**Finding the pressure at which CdPbSe2 (R3m) has a given minimum direct gap**

The task is to find the pressure at which CdPbSe2 (R3m) has a minimum direct gap of 2.151 eV. A deviation of 0.006 eV is allowed. Each run is a calculation with HSE06@PBE, done in GPAW. The structures used here come from an earlier relaxation with PBEsol. The allowed settings are 0, 1, 2 and 4 GPa. We cannot run a calculation at any other setting.

At 0 GPa, the first calculation gives 2.193 eV. The first run used a setting at one end of the range, and its value is too high. Only settings on one side remain. The next run uses 1 GPa. It gives 2.162 eV. This is closer, but the target is not yet reached. We go further, to 2 GPa. There we get 2.131 eV. The search ends without a match. The results for 1 GPa and 2 GPa lie on either side of 2.151 eV. Both miss the tolerance. We report 1 GPa, which comes closest with 2.162 eV. Drawing a straight line between the two results gives about 1.4 GPa for the target.